I wanted to find, among 9 crystals that contain aluminium, one with a minimum direct gap of 3.690 eV give or take 0.090 eV. Each candidate was calculated in turn with PBE+D3(BJ) in VASP 6.6.1. All geometries had been relaxed with PBEsol before I ran these calculations.

The table below gives the known mean atomic mass of each candidate.

```
candidate   structure  mean atomic mass (u)
AlGaIn2As4        I-4                    78
NaLiAl2Se4     C222_1                    50
AlGaIn2As4         Cm                    78
AlGaIn2P4          Cm                    56
Al2GaSb2As         Cm                    74
AlGaIn2N4          Cm                    48
AlGa4As4N       I-4m2                    62
AlIn4N5          C2/m                    56
Al2SiGeO7          Cm                    24
```

I chose the next candidate using a trend from earlier results: for crystals that contain aluminium, a higher mean atomic mass mostly means a smaller minimum direct gap.

I began with AlGaIn2As4 (Cm). Its minimum direct gap comes out at 0.290 eV.

To bring the value up, Al2SiGeO7 is chosen for its lower mean atomic mass (24 u). Result: 3.722 eV.

This is the one, and the search ends here.